**Si2SnCO8 (C2): the pressure required for a given effective hole mass**

It was to be found at which pressure the effective hole mass of Si2SnCO8 (C2) comes to 2.70 mₑ, within 0.02 mₑ. For this, calculations were run with LDA in CP2K 2026.2. Before these calculations, the structures were relaxed with PBE. No runs can be made at settings other than 0, 2, 4 and 6 GPa.

The first run, at 0 GPa, gave 3.13 mₑ.
Since the first run already used an extreme setting and its value came out too high, the search could only continue in one direction. The next run was made at 4 GPa, which gave 2.78 mₑ.
The step brought the value closer, but not close enough, so 6 GPa was tried next, further in the same direction. It gave 2.71 mₑ.
The tolerance is met by this value, so the search was concluded.